Which of 14 films with (10-10) faces reaches a surface energy of 2.36 J/m²? A deviation of up to 0.10 J/m² is accepted. The candidates are calculated one after the other, using PBE in the unnamed plane-wave code. The mean nearest-neighbour distance of each candidate is known from earlier calculations. The values are listed below.

| candidate | crystal structure | film | mean nearest-neighbour distance (Å) |
|---|---|---|---|
| HfW5N6(10-10) | P-31m | 13.0 Å | 2.14 |
| Co3Mo(10-10) | P6_3/mmc | 13.3 Å | 2.47 |
| Mn3CdTe4(10-10) | P-3m1 | 3.7 Å | 2.81 |
| AlAs(10-10) | wurtzite | 13.9 Å | 2.45 |
| Zr3HfNb2C3N3(10-10) | P31m | 9.5 Å | 2.16 |
| NbMoAs2(10-10) | P-3m1 | 5.8 Å | 2.59 |
| NbReSi(10-10) | P-62m | 17.9 Å | 2.53 |
| MgIn5(10-10) | P-62m | 10.1 Å | 3.23 |
| LiMgP(10-10) | P-62m | 5.7 Å | 2.48 |
| NiAu(10-10) | R-3m | 4.9 Å | 2.50 |
| TlBiTe2(10-10) | R-3m | 7.9 Å | 3.04 |
| MgZn3Cd2O6(10-10) | P31m | 5.1 Å | 1.96 |
| TiCoSi(10-10) | P-62m | 15.6 Å | 2.41 |
| TiReSi(10-10) | P-62m | 19.7 Å | 2.51 |

The choice of candidates relies on earlier results for films with (10-10) faces. There, the surface energy mostly falls as the mean nearest-neighbour distance rises. Those with a larger mean nearest-neighbour distance mostly have a lower surface energy.

The first calculation is for MgIn5(10-10). The result is 0.36 J/m². The last result is too low. A crystal with a smaller mean nearest-neighbour distance is next. This is NbMoAs2(10-10), with a mean nearest-neighbour distance of 2.59 Å. It gives 1.18 J/m². Too low. The next pick is HfW5N6(10-10), whose mean nearest-neighbour distance is smaller, at 2.14 Å. It gives 2.32 J/m². Its value meets the target of 2.36 J/m² within the tolerance. The search stops with this crystal.